# Determination of the biaxial strain in the (001) plane at which Zr2InCoNi (Cmmm) attains a target in-plane stress

Calculations with PBEsol in VASP 6.6.1 were used to find the biaxial strain in the (001) plane that brings the in-plane stress of Zr2InCoNi (Cmmm) to -1.4 GPa within 0.3 GPa. Within this data set, the setting takes the values -1.5, -0.75, +0.75 and +1.5 % only.

The initial calculation at +1.5 % yields 3.0 GPa. The result is too high. The side of the next step is fixed by the fact that more stretching needs more tensile stress, and the run at +0.75 % gave 1.5 GPa. The last two results, connected by a straight line, meet the target at about -0.70 %. At -0.75 %, the closest available setting, the result is -1.5 GPa. With this result inside the tolerance, the search is complete. It required three runs.